### Finding the strain along [0001] under uniaxial stress that gives Hf2CN (R-3m) a chosen volume per atom

In this example we want to find the strain along [0001] under uniaxial stress at which the volume per atom of Hf2CN (R-3m) comes to 11.715 Å³, within 0.009 Å³. We answer this with calculations using LDA in GPAW. Only 0, +1, +2 and +3 % are available as settings for the runs, and any answer must be chosen from among them.

At +1 %, the starting point of the search, the result is 11.656 Å³. With a value that is too low, we can use what physics tells us to pick the next setting. In this case stretching a crystal usually gives it more volume, which points toward +3 %, and that setting gives 11.782 Å³. The last two runs define a straight line that crosses the target at around +1.9 %. At +2 %, the closest setting to that, the result is 11.719 Å³. That result is close enough to the target, 11.715 Å³, and the search ends after three runs.